Calculations with r2SCAN+rVV10 in VASP 6.6.1 are used to find the strain along [11-20] under uniaxial stress at which the minimum direct gap of SiC (P-6m2) matches 2.33 eV, with a tolerance of 0.01 eV. Runs were possible at -3, -2, -1 and 0 % only, and the discussion below is confined to these settings.

As a starting point, the calculation at 0 % gives 2.23 eV. An extreme setting was chosen for the first run, and the result falls short of the target. Consequently the search is confined to one side of the range. The next run, at -2 %, returns 2.31 eV. The last step moved the value in the right direction but not far enough. The next calculation is therefore made further on, at -3 %, and gives 2.33 eV. The result at -3 %, 2.33 eV, lies within the tolerance of the target, so that three runs suffice.